What biaxial strain in its plane brings the density of states near the Fermi level of Ti2Te3S (single layer) to 0.611 states/eV per atom? We accept anything within 0.008 states/eV per atom and find it with PBE calculations in GPAW. The crystal structures were relaxed beforehand with PBEsol, and these calculations start from those structures. The settings we can run are -3, -1.5, 0 and +1.5 %, and those are the only ones available to us.

The first run is at -3 %, and it gives 0.696 states/eV per atom. Starting at the edge of the available settings gave a value above what we want. Nothing lies past that edge, so the search can only continue inward, with -1.5 %. That run gives 0.649 states/eV per atom. Putting a straight line through the last two results puts the target at roughly -0.3 %. The closest setting is 0 %, and there we get 0.612 states/eV per atom. Close enough, so no further runs are needed.

The table below lists every run from this section, in the order we ran them.

\begin{tabular}{lr}
\hline
strain (\%) & DOS within 0.2 eV of the Fermi level (states/eV per atom) \\
\hline
-3 & 0.696 \\
-1.5 & 0.649 \\
0 & 0.612 \\
\hline
\end{tabular}